Screening of crystals of four elements by effective electron mass

Target for this search: an effective electron mass of 0.270 mₑ, within 0.020 mₑ, among 11 crystals of four elements. The candidates are calculated one by one with r2SCAN in VASP 6.6.1. For each candidate, the minimum direct gap is available from earlier work and is summarised here.

| candidate | structure | minimum direct gap (eV) |
|---|---|---|
| LaTaSn2O6 | R-3 | 3.04 |
| Mg2CdWO6 | Imm2 | 2.15 |
| ZnAg2SiTe4 | I-4 | 1.06 |
| Zr2AlAgO6 | Pmm2 | 2.12 |
| SrHf2PbO6 | P-6m2 | 3.16 |
| LiLaTa2O7 | I-4m2 | 3.00 |
| AlGa3Sb2As2 | Pmm2 | 0.57 |
| GeSn2Te2Se | P3m1 | 0.51 |
| Al2CuAgTe4 | P1 | 0.38 |
| Al2GaB3As6 | P3m1 | 0.42 |
| CaTiAl2O6 | P4/mmm | 1.03 |

Among crystals of four elements, a larger minimum direct gap has in earlier results mostly gone with a larger effective electron mass, and the selection is made accordingly. The first calculation, for SrHf2PbO6, yielded 0.511 mₑ. As the value is too high, the search moved to a smaller minimum direct gap, choosing Mg2CdWO6 (2.15 eV). The calculation gave 0.569 mₑ. The rule of thumb did not hold for Mg2CdWO6, whose result lies further from the target. The minimum direct gap alone is not decisive, so the search proceeds. As the value is too high, the search moved to a smaller minimum direct gap, choosing CaTiAl2O6 (1.03 eV). The calculation gave 0.963 mₑ. Against expectation, CaTiAl2O6 gave a result further from the target. The minimum direct gap does not account for everything, and the search goes on. As the value is too high, the search moved to a smaller minimum direct gap, choosing Al2GaB3As6 (0.42 eV). The calculation gave 0.211 mₑ. The straight line through the two latest results met the target at a minimum direct gap of about 0.47 eV, and GeSn2Te2Se, at 0.51 eV, was the nearest candidate left. It gave 0.274 mₑ. This identifies the crystal in question, and no further candidates were examined.